At which thickness of a film with (001) faces does the band gap of NaF (rock salt) reach 5.87 eV, within 0.01 eV? Calculations with LDA in GPAW 26.7.0 are used to find out. Calculations are available only at 4.5, 6.8, 9 and 11.3 Å.

A first calculation at 9 Å yields 5.93 eV. This is too high, and one run does not show which direction to take. A second run at 11.3 Å gives 5.96 eV.

The last step went the wrong way. The next run is therefore at 6.8 Å, on the other side, and gives 5.88 eV. With the target at 5.87 eV, the result falls within the tolerance. The search therefore stops.